### Crystals that contain zirconium: a search by mean nearest-neighbour distance

Our task is to find, among 10 crystals that contain zirconium, a crystal whose mean nearest-neighbour distance is 2.25 Å, within 0.03 Å. We use PET-OMAD-S in UPET and calculate one candidate after another.

For every candidate, the mean atomic mass is known in advance:

| candidate | structure | mean atomic mass (u) |
|---|---|---|
| KLaZrTiO6 | F-43m | 41.3 |
| ZrTiO4 | I-4m2 | 33.8 |
| ZrAgTeSe | R3m | 101.4 |
| Ba2ZrTiO6 | Fm-3m | 51.0 |
| LiZr2Sb3 | P-4m2 | 92.4 |
| ZrMoN2 | P3m1 | 53.8 |
| Zr2TlC | P6_3/mmc | 99.7 |
| ZrHfTiGeO8 | I-4 | 43.2 |
| ZrSnS4 | I-4 | 56.4 |
| ZrHf3Si4 | Pmm2 | 92.4 |

Earlier results tell us something useful about crystals that contain zirconium: when the mean atomic mass is higher, the mean nearest-neighbour distance is mostly larger as well. This guides which candidate we pick. We begin with ZrAgTeSe, and the result is 2.80 Å. Since the result is too high, the next candidate should have a lower mean atomic mass. We take ZrSnS4 (56.4 u) and get 2.41 Å. A straight line through the last two results puts the target at a mean atomic mass of about 37.9 u. Of the crystals left, KLaZrTiO6 comes nearest, with 41.3 u, and it gives 2.13 Å. If we draw a straight line through the last two results, the target falls at a mean atomic mass of about 47.8 u. The closest remaining candidate is Ba2ZrTiO6 (51.0 u), which gives 2.17 Å. The value is below the target. We move to a higher mean atomic mass and pick ZrMoN2, with 53.8 u, which gives 2.21 Å. This search ends without finding the crystal we wanted. According to the results so far and the rule we used to choose candidates, its mean atomic mass should lie between 53.8 u and 56.4 u. None of the untried candidates has a mean atomic mass in that range. Over all five runs, the closest result was the one for ZrMoN2, at 2.21 Å.